At which biaxial strain in the (001) plane does the maximum zone-centre phonon frequency without LO shift of PdTe (rock salt) reach 152.03 cm⁻¹, within 0.50 cm⁻¹? Calculations with PBEsol in VASP answer this. We can run the calculation at 0, +0.5, +1 and +1.5 % only.

At 0 %, the first run gives 145.66 cm⁻¹.

The first value was too low, and it came from an end setting. Only one direction is open. The next run uses +1 % and gives 152.35 cm⁻¹. This meets the target 152.03 cm⁻¹. No further runs are needed.